Here the candidates are 14 crystals that contain selenium, and the target is a Debye temperature of 236 K within 5 K. We compute it with PET-OMAD-S in UPET for one crystal at a time. Previous calculations have already given the volume per atom of all candidates, summarised below.

| candidate | structure | volume per atom (Å³) |
|---|---|---|
| ZnCd4Te3Se2 | Imm2 | 30.46 |
| Cd4TeSe2S | C2/m | 22.90 |
| Zn3BeSe4 | P-43m | 20.90 |
| Li2Cu2TeSe | P4mm | 17.02 |
| FeSe2 | Pa-3 | 15.32 |
| Ba2SeS | P4/mmm | 33.64 |
| In4SeS5 | C2 | 22.54 |
| MgCdSeS | Cm | 25.33 |
| MgZn2Se2S | I-4m2 | 22.42 |
| Cd2SeS | R3m | 26.39 |
| RbAu3Se2 | P-3m1 | 27.94 |
| Zn6Te3Se2S | P3m1 | 24.63 |
| Mg5TeSe4 | I-4m2 | 27.48 |
| InCuSe2 | I-42d | 24.09 |

Previous results for crystals that contain selenium indicate that the Debye temperature is mostly lower when the volume per atom is larger. That helps us choose among the candidates. Our first candidate, ZnCd4Te3Se2, gives 177 K. With the value too low, the next choice is Mg5TeSe4, which has a smaller volume per atom of 27.48 Å³ and gives 215 K. Drawing a straight line through the last two results, we expect the target at a volume per atom of roughly 25.83 Å³. We take MgCdSeS (25.33 Å³) and obtain 220 K. Fitting a straight line to the last two results points to a volume per atom of about 18.45 Å³. The nearest candidate left is Li2Cu2TeSe with 17.02 Å³, and we find 235 K. So this is the crystal we were looking for.